**Search among crystals of three elements for a crystal with the wanted electronic permittivity**

We search 9 crystals of three elements for an electronic permittivity of 18.315, within 0.600, running PW91 in VASP on a single candidate at each step.

Earlier calculations provide the following values of the band gap for the candidates.

\begin{tabular}{lrr}
\hline
candidate & structure & band gap (eV) \\
\hline
ScAl3N4 & Pm-3m & 2.10 \\
TiNiGe & half-Heusler & 0.62 \\
Na3LiBr4 & P-43m & 4.29 \\
LaScO3 & P3m1 & 3.47 \\
Na3LiI4 & P-43m & 3.87 \\
MgGeN2 & R-3m & 2.25 \\
Sr2OsH6 & Fm-3m & 2.39 \\
Ca2OsH6 & Fm-3m & 2.66 \\
ZrPtGe & half-Heusler & 1.19 \\
\hline
\end{tabular}

Earlier results for crystals of three elements show that those with a larger band gap mostly have a lower electronic permittivity. This guides the choice of the next candidate. First, we calculate LaScO3 and obtain 4.954. Too low, so we turn to TiNiGe, whose band gap of 0.62 eV is smaller. It gives 22.592. We next calculate ZrPtGe, whose band gap of 1.19 eV lies nearest to the estimate of about 1.31 eV from a straight line through the last two results. It gives 17.939. This meets the target of 18.315, and the search stops after three runs.